Matching a formation energy specification within crystals of three elements

To find which of 12 crystals of three elements reaches a formation energy of -0.915 eV/atom (within 0.040 eV/atom), candidates were run one by one with SG4 in VASP. Earlier calculations give the volume per atom for every candidate, as listed below.

| candidate | structure | volume per atom (Å³) |
|---|---|---|
| Ga3In2As5 | Imm2 | 24.7 |
| Al6Pt5Ru | C2/m | 14.1 |
| MgBe7C4 | P-43m | 7.5 |
| AlCuS2 | Pmn2_1 | 18.1 |
| Ga3InSb4 | P-43m | 29.9 |
| Bi3As5Te6 | Pm | 27.7 |
| Ga3InAs4 | P-43m | 23.9 |
| PtSn3Te8 | P-3m1 | 28.0 |
| Al6AsN5 | P31m | 11.9 |
| Ti4CN2 | I4/mmm | 10.8 |
| AlInSe2 | C2/c | 24.1 |
| MgGeSb2 | I-42d | 30.9 |

Guided by earlier results for crystals of three elements, where a larger volume per atom mostly came with a higher formation energy, the search picks candidates accordingly. AlInSe2 was calculated first and gives -0.605 eV/atom. Too high. Moving to a smaller volume per atom, the next candidate is AlCuS2 (18.1 Å³), which gives -0.666 eV/atom. Next, Al6Pt5Ru, picked for its smaller volume per atom of 14.1 Å³ because the last value was too high. It returns -0.917 eV/atom. That matches the target of -0.915 eV/atom, and the search ends after three runs.